Searching crystals of three elements for a given formation energy

We seek, among 14 crystals of three elements, one with a formation energy of -0.632 eV/atom (tolerance 0.100 eV/atom). Candidates are calculated one by one with PBE in SIESTA 5.4.2. The candidates are listed below with their mean atomic mass, which is known beforehand.

| candidate | structure | mean atomic mass (u) |
|---|---|---|
| Al3CoAg | P3m1 | 49.55 |
| Ge3PbTe4 | Cmmm | 116.94 |
| NbCu2Ir | P4/mmm | 103.05 |
| BaCd3O4 | Pm-3m | 67.32 |
| Sc3AlO6 | R3 | 25.78 |
| Co2Cu2Ru | I4/mmm | 69.21 |
| Rb5ICl4 | P4/mmm | 69.60 |
| ZnIn2Ge | Cmcm | 91.91 |
| MnFe2Ni3 | P2/m | 57.12 |
| Mg3ZnF8 | Immm | 24.19 |
| In3As2P | I-4m2 | 87.55 |
| LaOs4P12 | Im-3 | 74.80 |
| Mn2Co3Pd3 | P-4m2 | 75.74 |
| AlNi2As | Pmn2_1 | 54.82 |

We are guided by earlier results for crystals of three elements: where the mean atomic mass is higher, the formation energy is mostly higher as well. First, In3As2P: -0.249 eV/atom. The value is too high. Moving to a lower mean atomic mass, Mn2Co3Pd3 (75.74 u) gives -0.016 eV/atom. Mn2Co3Pd3 does not follow the rule of thumb: its result lies further from the target. Other factors besides the mean atomic mass matter, and we continue. Since the value exceeds the target, we choose a lower mean atomic mass: BaCd3O4 (67.32 u), which gives -1.365 eV/atom. From the last two results, a straight line places the target at about 71.90 u in mean atomic mass. We take Rb5ICl4 (69.60 u) and obtain -1.978 eV/atom. Contrary to the rule of thumb, Rb5ICl4 took the result further from the target. The mean atomic mass alone does not decide the matter, and we go on. Since the value falls short of the target, we choose a higher mean atomic mass: LaOs4P12 (74.80 u), which gives -0.626 eV/atom. The result agrees with the target of -0.632 eV/atom within the tolerance, so this is the crystal sought.